On the share of As replaced by P at which Al3Ga2InAs6 (Cm) attains a prescribed volume per atom

We seek the share of As replaced by P at which Al3Ga2InAs6 (Cm) attains a volume per atom of 21.355 Å³, within 0.100 Å³, using PET-OMAD-S calculations in UPET. Calculations are, however, available only at 0, 33.3, 50, 75 and 100 %, so the answer must be drawn from these settings alone.

At 0 %, the calculation yields 23.687 Å³. 33.3 % is taken next, because the first run, made at the outermost setting, returned a value that was too high and so left only one direction open. The value at 33.3 % is 22.780 Å³. On a linear estimate, the target should be met at approximately 86 %. The closest setting on offer is 75 %, and there the result is 21.718 Å³. A linear estimate from the last two points places the target near 89 %, so the next run is at 100 %, the closest setting available. It gives 21.116 Å³. No setting meets the requirement. The target of 21.355 Å³ lies between the results for 75 % and 100 %, which are neighbouring settings, but neither result is within the tolerance. The closer of the two is 100 %, with 21.116 Å³. Linear interpolation between them reaches the target at about 90 %.

The runs described above are listed in the table below, in the order in which they were carried out.

| share replaced (%) | volume per atom (Å³) |
|---|---|
| 0 | 23.687 |
| 33.3 | 22.780 |
| 75 | 21.718 |
| 100 | 21.116 |